The target is a Debye temperature of 427.07 K, within 9.00 K, among 10 crystals with the half-Heusler structure that contain arsenic. Each candidate is calculated in turn with PBEsol, using VASP.

The mean atomic mass of each candidate is already known:

```
candidate  mean atomic mass (u)
TiIrAs                   105.00
YPtAs                    119.64
LiMgAs                    35.39
MnPtAs                   108.31
ScPdAs                    75.43
VNiAs                     61.52
NbFeAs                    74.56
TiRhAs                    75.23
TaRuAs                   118.98
TiCoAs                    60.57
```

Among crystals with the half-Heusler structure that contain arsenic, a higher mean atomic mass has mostly gone with a lower Debye temperature in earlier results, and the search uses this to choose. The first candidate is ScPdAs, with a Debye temperature of 321.09 K. Since the result falls short of the target, LiMgAs follows, its mean atomic mass being lower at 35.39 u. The result is 429.50 K. That value meets the target of 427.07 K, so this crystal is the one looked for.